**Determination of the biaxial strain in the (110) plane at which CoPdRuSi6 (I4mm) attains a specified density**

The biaxial strain in the (110) plane at which the density of CoPdRuSi6 (I4mm) reaches 5.410 g/cm³, within 0.008 g/cm³, is sought. It is determined by calculations with PET-OMat-S in UPET. Only the settings 0, +1.2, +2.4 and +3.6 % can be used for runs.

At +2.4 %, a value of 5.360 g/cm³ is obtained.

So far the value is too low. It is known that stretching a crystal usually lowers its density, and the search is therefore moved to 0 %, where 5.456 g/cm³ results.

The last two runs, joined by a straight line, put the target at roughly +1.2 %. The run is made at +1.2 %, the nearest available setting, and gives 5.413 g/cm³.

The tolerance is met, and no further runs are needed. In all, three runs were made.